**Finding the pressure that gives Ni3Cu3Sn2 (R-3m) a chosen lattice parameter a**

Goal of this search: a lattice parameter a of 4.165 Å for Ni3Cu3Sn2 (R-3m), with a tolerance of 0.004 Å. The setting varied is pressure. Calculations use PBE in the unnamed code. Only a limited set of settings is available. It consists of 0, 2.5, 5, 7.5 and 10 GPa.

The search begins at 0 GPa, with a result of 4.249 Å. We know that pressure usually shortens the lattice parameters. The current value is too high. This points to 2.5 GPa as the next setting. The result is 4.225 Å. Still short of the target. Going further, to 7.5 GPa, gives 4.183 Å. By a straight line through the last two points, the target lies at about 9.6 GPa. The run at 10 GPa, the nearest setting, gives 4.164 Å. Close enough. The target of 4.165 Å is reached, and the search ends after four runs.

Below, the same runs are shown as a table, from first to last.

```
pressure (GPa)  a (Å)
0               4.249
2.5             4.225
7.5             4.183
10              4.164
```